**Selecting by shear modulus among crystals of space group P-3m1**

In this section I look among 11 crystals of space group P-3m1 for one whose shear modulus is 166 GPa, to within 6 GPa. Each candidate was calculated in turn with PET-OMAD-S, using UPET.

For each candidate I already have the formation energy from previous calculations, which the following table lists.

| candidate | formation energy (eV/atom) |
|---|---|
| BaSr2Hg3 | -0.56 |
| Si2Sn | 0.16 |
| Ta5VC6 | -0.65 |
| SiGe | 0.02 |
| Ba2SrHg3 | -0.55 |
| Ti2VC2N | -1.19 |
| Hf2MoN3 | -1.39 |
| HfTaC2 | -0.42 |
| Ti3Ta3Cu2Ru4 | -0.33 |
| Zr3Hf3Al6C10 | -0.61 |
| Ta4V6SiGe | -0.33 |

My choice is guided by earlier results for crystals of space group P-3m1, in which those with a higher formation energy mostly show a lower shear modulus.

1. The search starts with Si2Sn. Its shear modulus is 33 GPa.
2. The result is below the target. Moving to a lower formation energy, I took Ta5VC6, at -0.65 eV/atom, which gives 164 GPa.

The search is over: this is the crystal that meets the target of 166 GPa.